## Reaching a target density for Ru (hcp) by adjusting the biaxial strain in the (11-20) plane

Our task concerns Ru (hcp). We look for the biaxial strain in the (11-20) plane at which its density is 12.49 g/cm³, within 0.03 g/cm³. The calculations use MACE-MPA-0 and run in MACE. Only the following settings can be chosen for a run: -3.6, -2.4, -1.2 and 0 %.

Let us start with 0 %. The result is 12.10 g/cm³. The current value is too low. Here the physics helps, since stretching a crystal usually lowers its density. The next setting is therefore -1.2 %. It gives 12.31 g/cm³. Draw a straight line through the last two runs. It reaches the target at about -2.2 %. The nearest available setting is -2.4 %, which gives 12.50 g/cm³. This value lies within the tolerance. The search ends after three runs.